One candidate at a time, calculations with MACE-MPA-0+D3(BJ) in MACE determine the volume per atom until one of 9 crystals of space group R3m gives 28.232 Å³ within 0.600 Å³.

The candidates and their known mean atomic masses are as follows.

| candidate | mean atomic mass (u) |
|---|---|
| Zn5Se2S3 | 58.10 |
| Al2GaIn4P7 | 57.13 |
| CuSiPS | 38.67 |
| In4SeS3 | 79.30 |
| ZrSiC2 | 35.83 |
| Y2ScInN4 | 49.20 |
| SbAsTe2Se | 106.17 |
| Sn4SeS7 | 64.85 |
| ZnBe3Se4 | 51.04 |

Among crystals of space group R3m, a higher mean atomic mass mostly goes with a larger volume per atom, according to earlier results. The search uses this to choose candidates.

A calculation for ZrSiC2, the first candidate, gives a volume per atom of 13.102 Å³. Since the value lies below the target, the search picks In4SeS3, whose mean atomic mass of 79.30 u is higher. It gives 27.874 Å³. This matches the target of 28.232 Å³, and the search ends after two runs.